## Adjusting biaxial strain in the (001) plane to reach a specified maximum atomic spin moment in VPd3 (I4/mmm)

For VPd3 (I4/mmm), the biaxial strain in the (001) plane is varied until the maximum atomic spin moment comes to 0.481 μB, within 0.006 μB. The calculations use PBE in FLEUR MaX-R8.1. The crystal structures had been relaxed beforehand with PBEsol. Runs are possible at -2.4, -1.2, 0, +1.2 and +2.4 % only.

At 0 %, the result is 0.443 μB. Too low. To find the direction, a second run follows at -2.4 %, giving 0.428 μB. Since the last step increased the distance to the target, the search turns to +1.2 %. The result is 0.484 μB. That meets the target of 0.481 μB. Search complete. By interpolation, the setting for exactly 0.481 μB is about +1.11 %.